Among 8 crystals of space group P3m1, one with a minimum direct gap of 0.505 eV (tolerance 0.090 eV) is wanted. Candidates are calculated singly with mBJ in VASP. All calculations start from structures relaxed with PBEsol. Known values of the mean atomic mass for the candidates:

<table>
<tr><th>candidate</th><th>mean atomic mass (u)</th></tr>
<tr><td>CdHg2S3</td><td>101.63</td></tr>
<tr><td>MgZnPbS3</td><td>65.51</td></tr>
<tr><td>Cd4HgS5</td><td>81.05</td></tr>
<tr><td>CdHg2Te3</td><td>149.40</td></tr>
<tr><td>Mg3ZnSe2S2</td><td>45.04</td></tr>
<tr><td>Mg3Cd5O8</td><td>47.68</td></tr>
<tr><td>MgZn4CdO6</td><td>41.19</td></tr>
<tr><td>LiAlS2</td><td>24.51</td></tr>
</table>

The choice of candidate follows a trend seen in earlier results for crystals of space group P3m1: a higher mean atomic mass mostly comes with a smaller minimum direct gap. The first candidate is Mg3Cd5O8, with a minimum direct gap of 1.587 eV. The result is above the target. We move to a higher mean atomic mass and try Cd4HgS5 (81.05 u), which gives 1.580 eV. Since the value is too high, we choose CdHg2S3, whose mean atomic mass is higher at 101.63 u. The result is 1.118 eV. That is too high, so a crystal with a higher mean atomic mass comes next: CdHg2Te3, with a mean atomic mass of 149.40 u. It gives 0.385 eV. Status: no hit. The results collected so far and the search rule narrow the mean atomic mass of the wanted crystal to between 101.63 u and 149.40 u. None of the candidates not yet run lies inside this window. The closest value was 0.385 eV, for CdHg2Te3.